We searched 8 crystals that contain phosphorus for one with an effective electron mass of 0.289 mₑ, within 0.006 mₑ, computing the effective electron mass of each candidate in turn with TASK in GPAW. The geometries used here come from earlier relaxations with HSE06.

From earlier calculations, the candidates have the following values of band gap.

```
candidate,band gap (eV)
Na3P (ReO3 type),1.757
Cu3P (ReO3 type),0.918
CdSiP2 (I-42d),2.112
CaMgPb2P4 (I-4),1.324
Ag3P (ReO3 type),2.130
InP (zinc blende),1.767
MgPbP2 (I-42d),1.318
KMg4As2P (P4/mmm),2.182
```

The choice is guided by earlier results for crystals that contain phosphorus, in which a larger band gap mostly came with a larger effective electron mass.

1. Starting with Na3P, we obtain 0.346 mₑ.
2. Since the result is too high, we chose CaMgPb2P4, whose band gap is smaller at 1.324 eV, and obtained 0.288 mₑ.

The search ends with CaMgPb2P4, whose value of 0.288 mₑ meets the target after two runs.